**Which of the crystals that contain zinc has the wanted elastic constant C33**

The target is an elastic constant C33 of 100.78 GPa, within 9.00 GPa. There are 11 crystals that contain zinc to choose from. Each is calculated in turn with PBE in VASP.

Earlier calculations give the mean nearest-neighbour distance of each candidate. The table lists these values.

| candidate | mean nearest-neighbour distance (Å) |
|---|---|
| ZnPbS2 (R-3m) | 2.7030 |
| Zn2HgTe2S (P3m1) | 2.5632 |
| ZnCd2Te2S (P3m1) | 2.6616 |
| MgZnGe2O6 (R3) | 1.9227 |
| Zn5TeC2 (P-62m) | 2.1152 |
| ZnSiN2 (R-3m) | 2.0028 |
| Zn3Se2S (I-4m2) | 2.4281 |
| SrZnAlSi2 (P3m1) | 2.6576 |
| MgZnSi2O6 (R3) | 1.8321 |
| ZnBeS2 (P3m1) | 2.1762 |
| ZnCdSeS (R3m) | 2.4398 |

We choose candidates using a trend in earlier results for crystals that contain zinc. In these, the elastic constant C33 is mostly lower when the mean nearest-neighbour distance is larger.

Zn5TeC2 is the first candidate. It gives 249.31 GPa. The result is above the target. The next choice is ZnCdSeS, with a larger mean nearest-neighbour distance of 2.4398 Å. It gives 99.40 GPa. This matches the target of 100.78 GPa. The search stops with this crystal.